Among 8 crystals of space group C2/m, we look for one whose band gap equals 3.239 eV within 0.100 eV. VASP calculates the band gap at the r2SCAN level for one candidate at a time. These calculations use structures previously relaxed with PBEsol.

The table below lists the known mean atomic mass of each candidate.

\begin{tabular}{lr}
\hline
candidate & mean atomic mass (u) \\
\hline
Sc3InN4 & 38.21 \\
Ni2PdSb4 & 101.55 \\
Mg4ZrTiO8 & 26.02 \\
Bi4PIO4 & 105.78 \\
Hf5N5O2 & 82.87 \\
Ta4Ru2N3 & 107.55 \\
Mg5Cd2O7 & 32.74 \\
FeCo3Si2 & 48.14 \\
\hline
\end{tabular}

Among crystals of space group C2/m, those with a higher mean atomic mass mostly have a smaller band gap, according to earlier results. We use this to choose the next candidate.

The first candidate is Hf5N5O2, with a band gap of 0.000 eV. Too low. The next choice is Mg4ZrTiO8, with a lower mean atomic mass of 26.02 u, and it returns 3.414 eV. A linear estimate places the target at about 28.93 u in mean atomic mass, so we run Mg5Cd2O7, whose mean atomic mass of 32.74 u is nearest. The result is 2.274 eV. The search ends without a match. The results so far and the search rule put the wanted crystal at a mean atomic mass between 26.02 u and 32.74 u, but no untried candidate falls in that range. The closest result belongs to Mg4ZrTiO8, at 3.414 eV.